Among 11 crystals of space group Ccce, I looked for one with a mean nearest-neighbour distance of 2.784 Å to within 0.020 Å, running PBEsol in the unnamed plane-wave code on one candidate after the other.

The mean atomic mass is already known for every candidate and is listed below.

| candidate | mean atomic mass (u) |
|---|---|
| Al4Co | 33.4 |
| PtSn4 | 134.0 |
| Al4Pd | 42.9 |
| AuGe4 | 97.5 |
| Bi2SeO6 | 65.9 |
| NiSn4 | 106.7 |
| AuBi4 | 206.6 |
| CuSi4 | 35.2 |
| PdSi4 | 43.8 |
| CuSn4 | 107.7 |
| PdSn4 | 116.3 |

The choice follows a trend seen in earlier results for crystals of space group Ccce: those with a higher mean atomic mass mostly have a larger mean nearest-neighbour distance as well.

1. I started with CuSn4 and got a mean nearest-neighbour distance of 2.754 Å.
2. The last result lies below the target. Going to a higher mean atomic mass, the choice is PdSn4 with 116.3 u, giving 2.778 Å.

That is within the tolerance, so this crystal is the one being looked for.